# Tuning the density of GaN (wurtzite) by biaxial strain in the (0001) plane

At which biaxial strain in the (0001) plane does GaN (wurtzite) have a density of 6.182 g/cm³, within 0.009 g/cm³? We answer this question with Stillinger-Weber calculations in LAMMPS 22 Jul 2025. Only the settings -2.25, -1.5, -0.75 and 0 % are open to us for calculations.

The search starts at 0 %, where the result is 6.054 g/cm³. The current value is too low, and stretching a crystal usually lowers its density. The next setting is therefore -1.5 %. It returns 6.177 g/cm³. The result falls within the tolerance, so no further run is needed.